### Search for a specified band gap among crystals of space group Pm

Among 8 crystals of space group Pm, a crystal with a band gap of 1.6 eV within 0.1 eV is sought. The band gap is obtained for one candidate after another from rSCAN calculations in GPAW. Prior to these calculations, all structures were relaxed with PBEsol. The mean atomic masses of the candidates are known beforehand and are tabulated below.

```
candidate  mean atomic mass (u)
Ga3SbAs3P                  73.3
MgBe3O4                    14.4
In4Sb2AsP                 101.1
Cd4AsPCl2                  78.3
Ga4Sb2AsP                  78.5
AlGaIn4N6                  53.3
Al4Sb2AsP                  57.2
Be3CdO4                    25.4
```

For crystals of space group Pm, earlier results indicate that the band gap is mostly smaller where the mean atomic mass is higher. This trend is used to select the next candidate.

Starting with Ga3SbAs3P, the calculation yields a band gap of 0.0 eV. Since the result falls short of the target, the next candidate should have a lower mean atomic mass. This is AlGaIn4N6 (53.3 u), which gives 0.5 eV. To raise the result, the next crystal has a lower mean atomic mass: Be3CdO4, at 25.4 u. Its calculation gives 2.3 eV. After three runs, no untried candidate lies within the expected range of mean atomic mass, which runs from 25.4 u to 53.3 u. The nearest value recorded was 2.3 eV, for Be3CdO4. The search therefore ends here without a result.